**Which value of the biaxial strain in the (010) plane gives Ce3ZrO8 (C2/c) the required band gap**

We want the biaxial strain in the (010) plane that brings the band gap of Ce3ZrO8 (C2/c) to 1.86 eV, with a tolerance of 0.01 eV. To find it, we run calculations with PBEsol in VASP 6.6.1 at several settings. The available settings are limited to 0, +1.2, +2.4 and +3.6 %.

Our first try is at +3.6 %, and it comes out at 1.73 eV. We began at one end of the range and got a value below the target. The search can only continue in one direction now. Trying +1.2 % gives 1.86 eV. The result falls within the tolerance, so the search is finished after two runs.